## Dependence of the band gap of La2O3 (P-3m1) on the strain along [0001] under uniaxial stress

For La2O3 (P-3m1), the strain along [0001] under uniaxial stress is varied until the calculated band gap equals 5.50 eV within 0.01 eV. All runs use G0W0@PBEsol in VASP 6.6.1. All structures had first been relaxed using PBE, and these calculations start from the relaxed geometries. Calculations are available only at the settings -2, -1, 0, +1 and +2 %.

Starting at 0 %, the calculation produces 5.46 eV. The value is below the target, and one result alone does not indicate the direction to go. A second run at −1 % gives 5.41 eV.

From the last two runs, a linear estimate puts the target at roughly +0.8 %. At +1 %, the nearest setting available, the result is 5.50 eV. This is close enough to the target of 5.50 eV, and the search stops.